This search goes through 12 crystals that contain yttrium to find an effective hole mass of 0.36 mₑ, within 0.04 mₑ. One candidate is calculated at a time, using r2SCAN+D3(BJ) in the unnamed plane-wave code. Earlier calculations give the band gap for each candidate, as listed below.

```
candidate,structure,band gap (eV)
Y3AlN4,Pm,2.213
YSc2InN4,I-4m2,1.162
LuYIn2O6,Imm2,2.745
NaYZr2O6,Amm2,4.070
Y2Bi2Te3S3,Pm,0.881
BaYSe2F,P4/mmm,1.966
YSc2AlN4,I4/mmm,0.747
YSc2GaN4,I4/mmm,0.886
YScGaN3,P3m1,1.165
PaYO4,I4_1/amd,3.249
Y3Sc4N7,C2/m,0.424
LuYSe2F2,R-3m,2.150
```

In crystals that contain yttrium, as earlier results show, the effective hole mass mostly rises with the band gap: a larger band gap goes with a larger effective hole mass. This guides the search.

The first candidate is YSc2GaN4. Its effective hole mass comes out as 0.43 mₑ.

Too high. The search moves to a smaller band gap and takes YSc2AlN4 (0.747 eV). Its result is 0.39 mₑ.

This crystal meets the target, which ends the search after two runs.